Which of these 12 crystals that contain zinc reaches a mean nearest-neighbour distance of 1.96 Å, to within 0.03 Å? Candidates were calculated one by one, PET-OMat-S in UPET.

Known beforehand for each candidate is its mean atomic mass:

```
candidate   structure  mean atomic mass (u)
ZnTl2Cl4         P2_1                 87.99
TiZnCO            R3m                 35.31
ZnBeGe2N4         I-4                 34.46
Zn3CdSe2S2       Cmm2                 66.33
MgZnTe2           R3m                 86.22
Zn2CdO3        P6_3mc                 48.53
NaEuZn2        P4/mmm                 76.43
HfZnN2       I4_1/amd                 67.97
ZnPbSe2        I4/mcm                107.63
SrMgZnN2         P2/c                 41.06
Zn2GeSnAs4       Ama2                 77.72
ZnNiAuPd       P4_222                106.87
```

Among crystals that contain zinc, a higher mean atomic mass has mostly gone with a larger mean nearest-neighbour distance in earlier results, so the search uses that. Starting with MgZnTe2, the mean nearest-neighbour distance comes out as 2.71 Å. Since the value is too high, a lower mean atomic mass is needed. TiZnCO, with 35.31 u, gives 1.94 Å. That is close enough to 1.96 Å to be within the tolerance, so this crystal is the one sought.